The aim here is a volume per atom of 12.95 Å³ for Co9S8 (Fm-3m), accurate to 0.02 Å³, and the setting to vary is the biaxial strain in the (110) plane. All runs use PBEsol in VASP 6.6.1. We should keep in mind that runs can only be made at the following settings: -1.5, -0.75, 0, +0.75 and +1.5 %.

The first run, at 0 %, gives 13.19 Å³. The value so far is too high. Since stretching a crystal usually gives it more volume, the next setting should lie on the side this indicates, and so we take -0.75 %, which gives 13.08 Å³. If we draw a straight line through the last two points, it meets the target near -1.64 %. We take -1.5 %, the closest setting we have, and obtain 12.96 Å³. This is within the tolerance, and the search is complete after three runs.

For reference, all of these runs are collected here in the order they were carried out.

```
strain (%)	volume per atom (Å³)
0	13.19
-0.75	13.08
-1.5	12.96
```